Screening crystals of space group Aea2 by lattice parameter a

The question is which of 11 crystals of space group Aea2 has a lattice parameter a of 7.1167 Å, within 0.0800 Å. The lattice parameter a is calculated for one candidate at a time with PBEsol in VASP.

Each candidate's mean atomic mass is already available and appears in the table below.

| candidate | mean atomic mass (u) |
|---|---|
| WSb2O6 | 58 |
| Ge2CN4 | 30 |
| Ag2AuSn2 | 130 |
| WSb2S6 | 69 |
| AuSn2Sb2 | 136 |
| In2Ag2Au | 128 |
| Si2CN4 | 18 |
| Ag2AuPd2 | 125 |
| Sn2CN4 | 44 |
| Ga2Ag2Au | 110 |
| Ag2AuSb2 | 131 |

The choice is guided by earlier results for crystals of space group Aea2. In these, crystals with a higher mean atomic mass mostly also have a larger lattice parameter a.

Starting with Ag2AuSn2, the lattice parameter a is 7.2891 Å. Above target. The next choice is Ag2AuPd2, with a lower mean atomic mass of 125 u, giving 7.9328 Å. The result for Ag2AuPd2 goes against the guide, so mean atomic mass cannot be the only factor. The search continues from here. Since the value is too high, a lower mean atomic mass is needed. WSb2S6 has 69 u and gives 6.8407 Å. Since the value is too low, a higher mean atomic mass is needed. Ga2Ag2Au has 110 u and gives 7.1062 Å. The search ends with Ga2Ag2Au, which gives 7.1062 Å, close enough to 7.1167 Å, after four runs.